This search goes through 14 crystals that contain carbon to find one with an effective hole mass of 2.66 mₑ, within 0.10 mₑ. The effective hole mass is calculated with r2SCAN+rVV10 in the unnamed code, one candidate at a time. Before we start, let's look at the band gap of each candidate, as found in earlier calculations.

```
candidate    structure  band gap (eV)
CS2               Pa-3            3.4
H8Se3C16    P2_12_12_1            2.7
TaSbC2             R3m            1.0
H3C4S2NO           P-1            1.3
CO2               Cmce            7.2
Si3GeSn2C6       P-62m            1.0
Li4TiCO6            C2            4.6
AgCNO               Cm            2.6
Te2C              Pnma            0.8
ZrSi6C7            R3m            1.1
SiCO4             Cmmm            2.8
Se2C              Pa-3            2.6
H8C16S3     P2_12_12_1            2.9
H4SeC7            Pbca            2.7
```

Among crystals that contain carbon, those with a larger band gap have mostly shown a larger effective hole mass in earlier results. That rule guides the choice here. To start, we calculate Si3GeSn2C6 and obtain 0.58 mₑ. Because the result is too low, we choose Li4TiCO6, whose band gap of 4.6 eV is larger. Its result is 1.92 mₑ. From the last two results, a linear estimate points to a band gap of roughly 6.6 eV. We try CO2, whose band gap of 7.2 eV is nearest, and obtain 2.68 mₑ. That value is close enough to the target of 2.66 mₑ, and this crystal is the one the search was after. It took three runs.